## The pressure that gives NbO2 (rutile) a chosen change in volume per atom

Here, revPBE calculations in SIESTA 5.4.2 locate the pressure that gives NbO2 (rutile) a change in volume per atom of −0.9 % to within 0.1 %. Runs are possible at 2, 4, 6 and 8 GPa only.

The first run, at 8 GPa, gives −3.3 %. The opening run takes the outermost setting and falls short of the target. No setting lies further out, so the next candidate is 6 GPa. It gives −2.5 %. By a linear estimate from the last two runs, the target lies at about 2.0 GPa. At the nearest setting, 2 GPa, the result is −0.9 %. This meets the target of −0.9 % within the tolerance, so no further run follows.